This section searches for the strain along [001] under uniaxial stress at which SiO2 (rutile) has a band gap of 5.33 eV, within 0.02 eV. The runs use PBEsol in VASP. At present, the runs are limited to 0, +1, +2 and +3 %.

A first calculation at +3 % yields 4.93 eV. With the first run at an extreme setting and a result below the target, there is no room to go further out. The search continues with +2 % and obtains 5.06 eV. Drawing a straight line through the last two results puts the target near -0.1 %. The closest setting on offer, 0 %, gives 5.32 eV. This is within the tolerance, so the search ends here.